# Screening crystals that contain tungsten for a target formation energy

Among 10 crystals that contain tungsten, a crystal with a formation energy of −1.00 eV/atom, within 0.03 eV/atom, was sought. Candidates were calculated one after another using PBE+D3(BJ) in GPAW 26.7.0. The following values of mean nearest-neighbour distance, one per candidate, came from earlier calculations.

```
candidate        mean nearest-neighbour distance (Å)
W2Te3Se (Pm)                                    2.67
WMoS4 (Pmma)                                    2.40
W2Te3Se (P3m1)                                  2.66
W3MoSeS7 (P3m1)                                 2.42
TaWSe2S2 (P3m1)                                 2.48
VWTeS3 (P3m1)                                   2.44
TaRe2WTe8 (Pm)                                  2.72
WTeS (P-6m2)                                    2.57
WSnSe3S (P3m1)                                  2.60
WMoSeS3 (P3m1)                                  2.43
```

For crystals that contain tungsten, earlier results indicated that formation energy mostly rose with mean nearest-neighbour distance, with a larger mean nearest-neighbour distance giving a higher formation energy. Candidates were chosen accordingly. The first candidate was TaRe2WTe8, with a formation energy of −0.13 eV/atom. Being too high, the value called for a crystal with a smaller mean nearest-neighbour distance. WMoSeS3, at 2.43 Å, was chosen and gave −0.90 eV/atom. Since the last result exceeded the target, WMoS4 was tried next, as its mean nearest-neighbour distance of 2.40 Å was smaller. It gave −0.99 eV/atom. This crystal was within the tolerance of the target, and the search ended after three runs.